Pressure as a means of setting the minimum direct gap of SrF2 (fluorite)

This study identifies, by calculation, the pressure required for the minimum direct gap of SrF2 (fluorite) to equal 7.25 eV within 0.03 eV. All runs use LDA as implemented in GPAW. The settings considered here are limited to 0, 3, 6 and 12 GPa.

Starting at 0 GPa, we obtain 7.01 eV. With the extreme setting yielding an insufficient value in the first run, the remaining candidates all lie on a single side. The subsequent calculation at 3 GPa returns 7.19 eV. Although the last step approached the target, it fell short, so a run further on, at 6 GPa, is made. This yields 7.35 eV. Although the results for the adjacent settings 3 GPa and 6 GPa enclose the target of 7.25 eV, neither is sufficiently close. The search therefore ends without a match, the best result being 7.19 eV for 3 GPa. Interpolating linearly gives an estimate of roughly 4.1 GPa.